# Finding the pressure at which LaB6 (Pm-3m) reaches a target density

We sought the pressure at which the density of LaB6 (Pm-3m) reaches 4.826 g/cm³, within 0.010 g/cm³, using PBEsol calculations in VASP. Within this study, runs can be made at 0, 2.5, 5 and 10 GPa and at no other setting.

The first run, at 10 GPa, gives 5.049 g/cm³. At this stage the result was too high. It is known that pressure raises the density, so 2.5 GPa was chosen next, giving 4.865 g/cm³. At 0 GPa, the setting closest to the linear estimate of 0.9 GPa, the result is 4.800 g/cm³. Neither 0 GPa nor 2.5 GPa, which are neighbouring settings, gives a result within the tolerance, although the target of 4.826 g/cm³ lies between their values. The closest result is that of 0 GPa, namely 4.800 g/cm³. A linear estimate between the two points gives about 1.0 GPa.